## Selecting crystals of two elements by their density: a worked example

This search goes through 12 crystals of two elements to find one with a density of 3.6 g/cm³, within 0.3 g/cm³. Candidates are calculated one by one with PBEsol, using ABINIT.

The following table shows each candidate with its known mean atomic mass.

```json
[
  {"candidate": "MgSe (NiAs type)", "mean atomic mass (u)": 51.64},
  {"candidate": "MgSc (CsCl type)", "mean atomic mass (u)": 34.63},
  {"candidate": "YAl2 (cubic Laves)", "mean atomic mass (u)": 47.62},
  {"candidate": "Al2Pt (antifluorite)", "mean atomic mass (u)": 83.01},
  {"candidate": "Li7Mg (P-6m2)", "mean atomic mass (u)": 9.11},
  {"candidate": "GeSe (rock salt)", "mean atomic mass (u)": 75.80},
  {"candidate": "FeCo (CsCl type)", "mean atomic mass (u)": 57.39},
  {"candidate": "LaMg (CsCl type)", "mean atomic mass (u)": 81.61},
  {"candidate": "CuPt (WC type)", "mean atomic mass (u)": 129.31},
  {"candidate": "HfO2 (P4_2/mnm)", "mean atomic mass (u)": 70.16},
  {"candidate": "Sc3O (P6_322)", "mean atomic mass (u)": 37.72},
  {"candidate": "LaPd (Cmcm)", "mean atomic mass (u)": 122.66}
]
```

For crystals of two elements, earlier results give a useful rule: when the mean atomic mass is higher, the density is mostly higher too. The choice below follows this rule.

The first calculation is for HfO2 and gives 9.4 g/cm³. Too high. Following the rule of thumb, we pick Li7Mg, with a lower mean atomic mass of 9.11 u. The result is 0.8 g/cm³. From the last two results, a straight line points to a mean atomic mass near 28.99 u. MgSc is nearest among those left, with 34.63 u, and gives 2.5 g/cm³. Linear estimate from the last two results: mean atomic mass about 51.14 u. The nearest remaining candidate, MgSe at 51.64 u, gives 4.2 g/cm³. Linear estimate: a mean atomic mass of about 45.64 u. Nearest candidate left: YAl2, with 47.62 u. Result: 4.0 g/cm³. To lower the result, we choose a lower mean atomic mass. The candidate Sc3O (37.72 u) gives 3.6 g/cm³. This result is within the tolerance, so this is the crystal being sought.